Among 12 crystals with the antifluorite structure, one with a maximum zone-centre phonon frequency without LO shift of 92.65 cm⁻¹, within 10.00 cm⁻¹, is sought. Candidates are calculated one at a time with LDA in VASP. Each candidate comes with a known mean atomic mass:

| candidate | mean atomic mass (u) |
|---|---|
| Rb2S | 67.67 |
| In2Au | 142.20 |
| Li2S | 15.31 |
| Mg2Sn | 55.77 |
| K2Se | 52.39 |
| K2O | 31.40 |
| In2Pt | 141.57 |
| Li2O | 9.96 |
| Hg2Sn | 173.30 |
| Na2S | 26.01 |
| V2Co | 53.61 |
| Al2Ru | 51.68 |

Within crystals with the antifluorite structure, mean atomic mass and maximum zone-centre phonon frequency without LO shift mostly move in opposite directions in earlier results, with a higher mean atomic mass giving a lower maximum zone-centre phonon frequency without LO shift. This guides which candidate comes next.

1. Rb2S comes first. Its maximum zone-centre phonon frequency without LO shift is 160.90 cm⁻¹.
2. Since the value is too high, In2Pt follows, with its higher mean atomic mass of 141.57 u. The result is 144.87 cm⁻¹.
3. The result is too high. Next is Hg2Sn, whose mean atomic mass is higher at 173.30 u, and it gives 96.85 cm⁻¹.

Hg2Sn gives 96.85 cm⁻¹, close enough to 92.65 cm⁻¹, after three runs in all.